# Finding the biaxial strain in the (001) plane that gives CeCrAsS (P4/nmm) a chosen maximum atomic spin moment

This example asks at which biaxial strain in the (001) plane the maximum atomic spin moment of CeCrAsS (P4/nmm) equals 2.903 μB, to within 0.004 μB. We answer it by calculations in VASP with PBEsol. Calculations are available only at the following settings: -0.8, 0, +0.8 and +1.6 %.

We start at 0 % and obtain 2.873 μB. The result is too low, but one run says nothing about the direction. A second run at +0.8 % gives 2.902 μB. That is close enough to 2.903 μB, and the search stops after two runs.